### Selection by band gap within sheets that contain aluminium

Which of 8 sheets that contain aluminium has a band gap of 5.31 eV, to within 0.10 eV? To answer this, candidates are calculated one after another with PBE+D3(BJ), using the unnamed plane-wave code. Earlier calculations give the following values of the mean nearest-neighbour distance for the candidates.

| candidate | form | mean nearest-neighbour distance (Å) |
|---|---|---|
| Li3AlGa2S6 | single layer | 2.3285 |
| AlBr3 | 2 layers | 2.5094 |
| Al2SeS | single layer | 2.3847 |
| AlCl3 | 2 layers | 2.3317 |
| AlGa2In3Se3S3 | single layer | 2.4909 |
| AlGaTe2 | 2 layers | 2.5769 |
| AlPd5I2 | 2 layers | 2.6957 |
| Al2GaInTeSe3 | 2 layers | 2.4976 |

Earlier results for sheets that contain aluminium show that those with a larger mean nearest-neighbour distance mostly have a smaller band gap, and this guides the choice of candidates. The search started from AlBr3, for which the calculated band gap is 3.82 eV. Since the value falls short of the target, the next candidate was chosen with a smaller mean nearest-neighbour distance. This is AlCl3, at 2.3317 Å, and the result was 5.33 eV. This crystal is therefore the one sought, and the search is concluded after two runs.